The aim is to find the share of Te replaced by Se at which the lattice parameter a of AlTe (single layer) comes to 3.815 Å, within 0.020 Å. Calculations with PET-MAD-S 1.6 in UPET 0.3.1 are used for this. Runs may be made at 0, 16.7, 50, 83.3 and 100 %. No other settings are possible.

A first run is made at 100 %. It gives 3.750 Å. Since the first run was made at an extreme setting and returned a value that was too low, the search can continue in one direction only. The next run used 83.3 % and gave 3.809 Å. Since this is within the tolerance, the search is closed, having taken two runs in total.